A band gap of 3.45 eV, within 0.01 eV, is targeted for NaI (rock salt) by varying the biaxial strain in the plane normal to [001]. All runs were made in the unnamed plane-wave code with PBE. Runs can only be performed at the following settings: -3, -2.5, -2, -1.5, -1, -0.5, 0, +0.5, +1, +1.5, +2, +2.5 and +3 %.

At -0.5 %, a value of 3.59 eV is obtained. The value is above the target. Since a single run does not show which way to go, a second one was made at -3 %, giving 3.67 eV. A straight line through the last two runs reaches the target at about +3.87 %. The nearest available setting is +3 %, which gives 3.45 eV. The target of 3.45 eV is thus met within tolerance, and the search stops here.